This search finds the strain along [110] under uniaxial stress for which the product of resistivity and mean free path of Ni3Si (Cu3Au type) equals 24.469 ×10⁻¹⁶ Ω m² within 0.040 ×10⁻¹⁶ Ω m². Calculations: PBEsol, the unnamed code. Calculations exist for -2.4, -1.6, -0.8 and 0 % and for no other settings.

First run: -1.6 %, giving 24.772 ×10⁻¹⁶ Ω m². That is too high. We need a second point to see the trend and choose -0.8 %. The result is 24.649 ×10⁻¹⁶ Ω m². From the last two runs, a straight line hits the target at roughly +0.37 %. At 0 %, the closest setting, the result is 24.486 ×10⁻¹⁶ Ω m². The result meets the tolerance. We stop here.